At what pressure does Mg3SbP (P3m1) have a lattice parameter a of 4.30 Å, within 0.01 Å? This is determined by calculation, using PBEsol in GPAW 26.7.0. Runs are limited to 0, 2, 4 and 6 GPa, and no intermediate settings are available.

We began at 6 GPa, which gives 4.23 Å. It is known that pressure usually shortens the lattice parameters. As the present value is too low, the next run uses 4 GPa, which returns 4.26 Å. Drawing a straight line through the two most recent results puts the target near 1.3 GPa. At 2 GPa, the closest available setting, the result is 4.30 Å. The value falls within tolerance, which concludes the search after three runs.